Finding the biaxial strain in the (0001) plane that gives ZnCdHgS3 (P3m1) a chosen volume per atom

At which biaxial strain in the (0001) plane does the volume per atom of ZnCdHgS3 (P3m1) reach 22.817 Å³, to within 0.060 Å³? Calculations with Stillinger-Weber in LAMMPS are used to find out. A run may be requested at -2, -1, 0, +1 and +2 %, but not at any other setting.

We begin at -2 %, which gives 22.535 Å³.

As things stand the result is too low. We know that stretching a crystal usually gives it more volume, and this points towards 0 %. That setting gives 23.093 Å³.

A straight line through the last two runs reaches the target at about -1.0 %. The nearest available setting is -1 %, which gives 22.815 Å³.

That is close enough to the target to count, and the search ends here.

Below, the runs just described are listed in the order in which they took place.

```
strain (%)  volume per atom (Å³)
-2                        22.535
0                         23.093
-1                        22.815
```